Which of 12 crystals that contain copper has a formation energy of -0.424 eV/atom, within 0.060 eV/atom? The formation energy is calculated with r2SCAN in GPAW, one candidate at a time.

The following table lists the known mean atomic mass of each candidate:

\begin{tabular}{lrr}
\hline
candidate & structure & mean atomic mass (u) \\
\hline
CdCu2SnTeSe3 & Aem2 & 90 \\
Na2Cu2TeSe & P4mm & 63 \\
InTlCu2Se4 & P222\_1 & 95 \\
CuInS2 & I-42d & 61 \\
CdCu2SiTe4 & Aem2 & 97 \\
ZnBeGaCuS4 & I-4 & 42 \\
MgCuSb & P6\_3/mmc & 70 \\
BaSrCu4O4 & I-4m2 & 54 \\
Ni2CuSn & F-43m & 75 \\
NbCu3Te2S2 & Cmm2 & 75 \\
ScTi2CuO6 & I-42m & 30 \\
In3Cu4Sn & Pmm2 & 90 \\
\hline
\end{tabular}

For crystals that contain copper, the mean atomic mass and the formation energy tend to rise together. Earlier results show that a higher mean atomic mass mostly means a higher formation energy. The search follows that hint.

1. The first calculation is for CdCu2SiTe4. It yields -0.161 eV/atom.
2. This is above the target. A candidate with a lower mean atomic mass should help, and CdCu2SnTeSe3 has one, at 90 u. Its result is -0.398 eV/atom.

This crystal matches -0.424 eV/atom closely enough. The search is over.